We searched 11 films with (001) faces for a maximum atomic spin moment of 0.78 μB within 0.08 μB, running WC in FLEUR on one candidate at a time. Structural relaxation had been done separately, with PBEsol. From earlier calculations, the candidates had the following values of density of states near the Fermi level:

```
candidate,crystal structure,film,DOS within 0.2 eV of the Fermi level (states/eV per atom)
MnCu2Sn(001),Cmcm,8.6 Å,0.50
Ni(001),fcc,8.7 Å,1.66
Co3Ni2(001),C2/m,11.6 Å,1.18
Co2Rh(001),–,"12 Å, Co at the surface",1.48
GdY2P3(001),–,"8 Å, Y at the surface",0.09
FeCo4Ru(001),–,"8 Å, Ru at the surface",1.16
Al3Fe4(001),–,"10 Å, Al at the surface",0.74
FeCo2(001),–,"8 Å, Fe at the surface",1.05
MgFeNiO3(001),–,"13 Å, Ni at the surface",0.52
Co(001),fcc,19.0 Å,1.15
Fe(001),fcc,3.6 Å,0.88
```

The choice was guided by earlier results for films with (001) faces: a higher density of states near the Fermi level mostly went with a smaller maximum atomic spin moment.

First, Co3Ni2(001) was calculated and gave 1.79 μB.

This was too high, so the next candidate had a higher density of states near the Fermi level: Co2Rh(001), at 1.48 states/eV per atom. It gave 1.79 μB.

To bring the value down, we picked Ni(001), with a higher density of states near the Fermi level of 1.66 states/eV per atom, and obtained 0.75 μB.

With this result the crystal was identified, and the search was complete.